## Finding the biaxial strain in the (001) plane that gives VIn2PO8 (Amm2) a chosen density

This page records a search for the biaxial strain in the (001) plane at which the density of VIn2PO8 (Amm2) comes to 4.530 g/cm³, with a tolerance of 0.009 g/cm³. All runs use PET-OMAD-S in UPET. Only the settings 0, +1.2, +2.4 and +3.6 % are available for runs.

The search begins with a run at +2.4 %, giving 4.599 g/cm³. So far the result is too high, and we know that stretching a crystal usually lowers its density. That points to +3.6 % as the next setting. It gives 4.534 g/cm³. The result lies within the tolerance, which ends the search after two runs.